CaTiO3 (I4/mcm): setting the volume per atom by changing the strain along [100] under uniaxial stress

The target is a volume per atom of 11.29 Å³ for CaTiO3 (I4/mcm), with a tolerance of 0.01 Å³. The strain along [100] under uniaxial stress is varied, and each setting is calculated with r2SCAN in VASP 6.6.1. Only the values 0, +0.8, +1.6 and +2.4 % can be sampled in the calculations.

The search begins at +2.4 %, which gives 11.39 Å³.

The last value was too high. It is known that stretching a crystal usually gives it more volume. This points to +0.8 % as the next setting. The run gave 11.29 Å³. The value is within the tolerance. No further runs are needed. The search took two runs.